Which of 15 crystals that contain tungsten has a Young's modulus of 143 GPa, to within 9 GPa? We calculate the Young's modulus for one candidate at a time, using SevenNet-0 in SevenNet.

The table below lists, for each candidate, the formation energy obtained in earlier calculations.

```
candidate          formation energy (eV/atom)
Ta2WN3 (Amm2)                         -0.6987
TiW3C2 (P6_3/mmc)                      0.0293
Fe8ReW3 (P3m1)                        -0.1555
HfWN (P31m)                           -0.7685
W2MoSi6 (C222)                        -0.4280
WSiC2 (Cm)                             0.1344
ZrHfW2N4 (P-3m1)                      -0.8465
TiTaW2 (P4mm)                         -0.1922
HfWN2 (P-3m1)                         -0.8686
NbWC (P4/nmm)                         -0.3940
WSiGe (I4mm)                          -0.2011
TaW2Mo2 (I4/mmm)                      -0.1332
TaCoW2 (F-43m)                        -0.1057
WSi2 (P6_222)                         -0.3769
MnW3 (Fm-3m)                           0.0061
```

Earlier results for crystals that contain tungsten show that formation energy and Young's modulus mostly move in opposite directions, so that a higher formation energy tends to go with a smaller value of Young's modulus. We use this to guide the choice among the candidates.

We start with HfWN2, for which the calculation gives 301 GPa. This is too high, so we turn to a crystal with a higher formation energy: WSiGe, whose formation energy is -0.2011 eV/atom. It gives 150 GPa. This crystal is therefore the one we were looking for.